## Searching over strain along [1-100] under uniaxial stress for a target minimum direct gap in ZnCdSe2 (P3m1)

Using HSE06@PBE in GPAW, I searched for the strain along [1-100] under uniaxial stress that brings the minimum direct gap of ZnCdSe2 (P3m1) to 1.535 eV, within 0.005 eV. All structures come from an earlier relaxation with PBEsol, and I used them as they were. The settings are limited to -3, -2, -1 and 0 %, so any run has to use one of them.

I began with a run at -2 % and got 1.572 eV.

The result lies above the target, but one run says nothing about the direction, so I added a run at -1 %. That gave 1.605 eV.

The last two runs put the target at about -3.1 % on a straight line. At -3 %, the nearest available setting, I got 1.538 eV.

Since this lies within the tolerance, no further runs were needed. The search took three runs in total.